Picking out one of the films with (110) faces that contain silicon by its work function

Using PBEsol in Quantum ESPRESSO 7.5, we calculate the work function of 11 films with (110) faces that contain silicon one at a time until one reaches 4.74 eV, within 0.02 eV. The table lists the mean nearest-neighbour distance of every candidate, taken from earlier calculations.

```
candidate       crystal structure    film  mean nearest-neighbour distance (Å)
TiVSi4(110)                  F222   4.0 Å                                 2.48
CrRu2Si(110)              Heusler   6.2 Å                                 2.48
TiSi(110)               rock salt   5.3 Å                                 2.48
CoNiSi2(110)               P4/mmm   9.8 Å                                 2.34
TiSiGe(110)                  F222   6.3 Å                                 2.45
Si(110)                  I4_1/amd  11.8 Å                                 2.44
TiFe2Si(110)              Heusler   9.9 Å                                 2.39
MoSiGe(110)                  I4mm  11.5 Å                                 2.56
TiWSi2Ge2(110)               F222   8.2 Å                                 2.52
TaNiSi(110)          half-Heusler   9.9 Å                                 2.37
NiPtSi2(110)                 P4mm   9.2 Å                                 2.34
```

Earlier results for films with (110) faces that contain silicon show that those with a larger mean nearest-neighbour distance mostly have a smaller work function. We use this to guide the choice.

1. We start with MoSiGe(110), whose work function comes out at 4.27 eV.
2. Too low. A smaller mean nearest-neighbour distance should help, so we try Si(110) (2.44 Å) and get 4.73 eV.

So this is the crystal we want. The search takes two runs in total.